In this example, the question is at which biaxial strain in the (001) plane the density of Ga3AlN4 (Pm) reaches 5.489 g/cm³, within 0.008 g/cm³. To answer it, we run calculations with PET-OMAD-S in UPET 0.3.1. Keep in mind that runs can only be done at the following settings: -2.25, -1.5, -0.75 and 0 %.

As a first run, we take 0 %. This gives 5.438 g/cm³.

So far the value is too low. Since stretching a crystal usually lowers its density, the next setting should lie on the side this points to, so we try -1.5 %. It gives 5.548 g/cm³.

A straight line through the last two runs reaches the target at about -0.70 %. The nearest available setting is -0.75 %, which gives 5.493 g/cm³.

That is within the tolerance of the target, so the search is finished.

The table below lists every run described above, in the order in which it was made.

```
strain (%)  density (g/cm³)
0                     5.438
-1.5                  5.548
-0.75                 5.493
```